For Ba (bcc), the share of Ba replaced by Cs required to bring the Young's modulus to 15.5 GPa, within 0.7 GPa, was established by a series of PBEsol calculations with GPAW. The search is limited to the values 0, 25, 75 and 100 %, at which calculations can be performed.

A first run at 75 % gave 3.7 GPa. A second run at 100 % was made to determine the direction, since the first value was too low. It yielded 1.9 GPa. The direction of the last step was incorrect, and the next run was therefore performed at 0 %. A value of 15.5 GPa was found. This result agrees with the target within the tolerance, so that no further runs were required.